For Hf2TiCN2 (I4mm), the question is what biaxial strain in the (001) plane gives a strain normal to the plane of -0.409 %, within 0.040 %. Runs at different settings were calculated in VASP 6.6.1 with PBEsol. It should be kept in mind that runs are possible only at -1, -0.5, +0.5 and +1 %.

The search starts at -0.5 %, where the result is 0.197 %. The current result is too high. From physics it is known that a crystal that is stretched in a plane usually gets thinner across it. Following this, the next run used +0.5 % and gave -0.196 %. A straight line through the last two runs reaches the target at about +1.04 %. The nearest setting available is +1 %, which gives -0.390 %. The result is within the tolerance, so the search is complete after three runs.

The following table gathers every run from this section, listed in the order they were made.

<table>
<tr><th>strain (%)</th><th>normal strain (%)</th></tr>
<tr><td>-0.5</td><td>0.197</td></tr>
<tr><td>0.5</td><td>-0.196</td></tr>
<tr><td>1</td><td>-0.390</td></tr>
</table>